This search fixes the biaxial strain in the (001) plane for which ZnO (zinc blende) reaches a band gap of 0.862 eV, give or take 0.006 eV. Calculations: optB88-vdW, SIESTA 5.4.2. The setup allows runs at 0, +0.75, +1.5 and +2.25 % and at no other settings.

We begin with 0 %, which yields 0.905 eV. At the extreme setting tried first, the value is too high, so only one direction is open. The next run takes +0.75 % and returns 0.865 eV. The value is close enough to 0.862 eV, so the search closes after two runs.